The aim is to find the pressure at which CaZn2 (Imma) has a lattice parameter b of 7.3289 Å, to within 0.0070 Å. Calculations use PET-MAD-S 1.6 in UPET 0.3.1. Calculations can be done at 0, 1, 2 and 3 GPa only.

A first calculation at 3 GPa yields 7.1809 Å. So far the value is too low. We know that pressure usually shortens the lattice parameters. The search therefore moves to 1 GPa and obtains 7.2750 Å. A straight line through the last two runs reaches the target at about −0.1 GPa. The nearest available setting is 0 GPa. It gives 7.3289 Å. The result meets the target of 7.3289 Å within the tolerance. The search ends after three runs.